## Crystals that contain tin with a specified minimum direct gap

Which of the 11 crystals that contain tin has a minimum direct gap of 1.29 eV, to within 0.05 eV? Calculations with LDA in SIESTA answer this, taking one candidate at a time. The atomic positions and cell shapes come from an earlier relaxation with PBE. The mean atomic mass of each candidate is already known and is listed below.

\begin{tabular}{lrr}
\hline
candidate & structure & mean atomic mass (u) \\
\hline
SrSnO3 & Pnma & 51 \\
HgSnPb4Se6 & P-3m1 & 135 \\
GeSnO4 & I4\_1/a & 43 \\
Sn5Te2SeS2 & I4mm & 99 \\
Zn2CdSnO4 & C2/m & 53 \\
SrSc2SnO6 & R3 & 39 \\
Ba2TiSnO6 & P4/mmm & 54 \\
Si5SnPbC5 & P3 & 44 \\
Si2Sn & I-4m2 & 58 \\
ZnCdSn2O4 & Imm2 & 60 \\
ScAuSn & half-Heusler & 120 \\
\hline
\end{tabular}

For crystals that contain tin, earlier results indicate that the minimum direct gap is mostly smaller where the mean atomic mass is higher. The search uses this as a guide.

The first run, on SrSc2SnO6, yields 3.09 eV.

The value is above the target, which calls for a higher mean atomic mass. ScAuSn, at 120 u, gives 1.28 eV.

The tolerance is met, and this crystal is the one looked for. The search took two runs.